The task is to find the biaxial strain in the (100) plane at which LiSbSe2 (I4_1/amd) has an in-plane stress of 0.970 GPa, within 0.100 GPa. The calculations use PBE in SIESTA 5.4.2. Results can be obtained at -1.5, -0.75, +0.75 and +1.5 % only.

At +1.5 %, the first calculation gives 1.404 GPa. So far the value is too high. It is known that more stretching needs more tensile stress. This points to -0.75 % as the next setting. The result is -0.826 GPa. Joined by a straight line, the last two runs reach the target at about +1.06 %. So the next run is at +0.75 %, the nearest setting available. It gives 0.710 GPa. No setting meets the target. The target 0.970 GPa falls between the results for +0.75 % and +1.5 %, which are neighbours. Both miss the tolerance. The nearer one is +0.75 %, at 0.710 GPa. Linear interpolation gives about +1.03 %.